Calculations with PBE+D3(BJ) in the unnamed plane-wave code are used to find at which biaxial strain in the (0001) plane the maximum zone-centre phonon frequency without LO shift of SnSeS (P-3m1) equals 310.31 cm⁻¹, within 0.50 cm⁻¹. Calculations are available only at 0, +0.5, +1 and +1.5 %.

The calculation at 0 %, the first in the series, gives 320.75 cm⁻¹. At the first setting, which lies at the edge of the range, the value was too high. The search continues on the only side left, with +1 %, and the result is 313.73 cm⁻¹. On a straight line through the last two runs, the target falls at roughly +1.49 %. The next run is therefore at +1.5 %, which gives 310.14 cm⁻¹. That is within the tolerance: +1.5 % gives 310.14 cm⁻¹. In all, three runs were needed.